I want the pressure at which the mean nearest-neighbour distance of Zn6Te2Se3S (P3m1) reaches 2.455 Å, within 0.002 Å. I calculate it with Stillinger-Weber in LAMMPS 22 Jul 2025. My choice is limited to 0, 1.5, 3 and 4.5 GPa.

I begin with 4.5 GPa and get 2.427 Å.

So far the result is too low. I know that pressure usually brings the atoms closer together. That points to 1.5 GPa, and there I got 2.454 Å.

That is within the tolerance, so I stop here.